### Target minimum direct gap of AlBN2 (Pmc2_1) and the corresponding strain along [100] under uniaxial stress

Calculations with r2SCAN in GPAW were used to find the strain along [100] under uniaxial stress at which AlBN2 (Pmc2_1) attains a minimum direct gap of 5.09 eV, within 0.02 eV. Runs are restricted to the settings 0, +1, +2 and +3 %.

Initially, a value of 5.24 eV was obtained at 0 %. Since the first run, at the outermost setting, gave too high a value, only one direction was left open. Accordingly, +2 % was examined next, and 5.05 eV was obtained.

Since the target falls between the values obtained at 0 % and +2 %, the next run was placed at +1 %, giving 5.15 eV. The search ended without a suitable setting. The target of 5.09 eV lies between the results for the neighbouring settings +1 % and +2 %, but neither is within the tolerance. The closer of the two is +2 %, with 5.05 eV, and a straight line between the two results reaches the target at about +1.6 %.